Which of 15 films with (100) faces has an ionisation energy of 6.854 eV, within 0.100 eV? We calculate the ionisation energy for one candidate at a time, using PBE in SIESTA.

The table below lists the band gap of each candidate. These values come from earlier calculations.

| candidate | crystal structure | film | band gap (eV) |
|---|---|---|---|
| MgZn3Cd2O6(100) | C2 | 15.2 Å | 0.96 |
| MgZnO2(100) | Ama2 | 11.5 Å | 1.90 |
| In3Sb2As(100) | I-4m2 | 4.6 Å | 0.96 |
| Sc5InN6(100) | C2/m | 9.6 Å | 0.62 |
| YAl3N4(100) | C2/m | 19.8 Å | 1.16 |
| Ge4Sn(100) | C2/m | 12.1 Å, H-capped | 0.44 |
| Ga2Te5(100) | I4/m | 7.9 Å | 1.17 |
| Na5Br4Cl(100) | I4/mmm | 8.4 Å | 3.78 |
| KLaPdO3(100) | C2/m | 6.5 Å | 0.35 |
| HfO2(100) | Pca2_1 | 10.5 Å | 4.06 |
| MgSiO3(100) | C2/m | 20.8 Å | 3.04 |
| In3SbP2(100) | I-4m2 | 4.4 Å | 1.10 |
| SiGe(100) | Pnma | 13.1 Å, H-capped | 0.55 |
| Pb2SeS(100) | Pmmn | 8.6 Å | 1.27 |
| NbVO5(100) | Pmn2_1 | 7.4 Å | 2.05 |

The choice was guided by earlier results for films with (100) faces. In that group, those with a larger band gap mostly have a higher ionisation energy.

The first candidate is In3SbP2(100). Its ionisation energy comes out as 4.641 eV. Since the result is too low, we look for a larger band gap. MgSiO3(100) has 3.04 eV. Its result is 6.530 eV. A straight line through the last two results puts the target at a band gap of about 3.37 eV. Of the crystals left, Na5Br4Cl(100) comes closest, at 3.78 eV. It gives 5.685 eV. Na5Br4Cl(100) did not behave as expected. Its result is further from the target. This shows that band gap is not the only factor. We keep searching. Since the result is too low, we look for a larger band gap. HfO2(100) has 4.06 eV. Its result is 6.864 eV. This result is within the tolerance, so the search is over. This is the crystal we wanted.